Matching a specified density of states near the Fermi level among crystals that contain vanadium

Objective: identify which of 9 crystals that contain vanadium has a density of states near the Fermi level of 0.53 states/eV per atom, within 0.03 states/eV per atom. The density of states near the Fermi level is calculated for one candidate at a time with r2SCAN in VASP.

The mean nearest-neighbour distance of each candidate, known from earlier calculations, is listed below.

```
candidate,structure,mean nearest-neighbour distance (Å)
VFeO3,R3c,1.9464
HfV2SiC4,P3m1,1.9381
VRu3,Cu3Au type,2.6731
Ta2VMoC2,P3m1,2.1261
VWCN,R3m,2.0653
V3Si,Pm-3n,2.4104
V2Ga,I4/mmm,2.5694
TiVPb2O6,P4/mmm,2.1096
VS2,rutile,2.2911
```

Among crystals that contain vanadium, a larger mean nearest-neighbour distance has mostly gone with a higher density of states near the Fermi level in earlier results. The next candidate is chosen on this basis.

The first candidate is VRu3. Its density of states near the Fermi level is 1.12 states/eV per atom.

The value is too high. VS2, with its smaller mean nearest-neighbour distance of 2.2911 Å, is calculated next and yields 0.81 states/eV per atom.

From a linear estimate, the target corresponds to a mean nearest-neighbour distance near 1.9461 Å. VFeO3, with 1.9464 Å, is the nearest remaining choice and gives 0.89 states/eV per atom.

The value for VFeO3 deviates from the trend expected from its mean nearest-neighbour distance. Factors other than mean nearest-neighbour distance evidently contribute. The search goes on. Since the value exceeds the target, the search moves to a smaller mean nearest-neighbour distance. HfV2SiC4, at 1.9381 Å, gives 0.54 states/eV per atom.

This crystal meets the criterion, which concludes the search.